Among 11 crystals that contain tantalum, a crystal is sought whose density is 5.8 g/cm³, to within 0.3 g/cm³. For this purpose the density is calculated candidate by candidate with SevenNet-l3i5 using SevenNet. The mean atomic mass of each candidate is already known and is listed in the table below.

| candidate | mean atomic mass (u) |
|---|---|
| ScTaO4 (I-4m2) | 48.32 |
| TaMo4 (Fmmm) | 112.95 |
| TaNb3O10 (Cm) | 44.26 |
| BaSrTa2O6 (P4/mmm) | 68.28 |
| Ta3W3C2N (P3) | 125.82 |
| Ta2WCN2 (Pm) | 97.63 |
| Ta7CrN8 (P-3m1) | 89.42 |
| TaIr2MoSi2 (Pmc2_1) | 119.58 |
| Hf2Ta3C5 (R-3m) | 95.99 |
| Ta2Sn2Pb4O13 (Imm2) | 77.91 |
| TiTaRu2 (P4/mmm) | 107.74 |

The choice is guided by a trend seen in earlier results for crystals that contain tantalum: among them, a higher mean atomic mass mostly goes with a higher density. A value of 11.7 g/cm³ results for TiTaRu2, the first candidate. To lower the result, a crystal with a lower mean atomic mass is required, and BaSrTa2O6, with 68.28 u, is selected. It gives 8.2 g/cm³. This result is too high, so a crystal with a lower mean atomic mass is taken next: ScTaO4, with a mean atomic mass of 48.32 u. It gives 5.9 g/cm³. This crystal is therefore the one that was sought, and the search ends.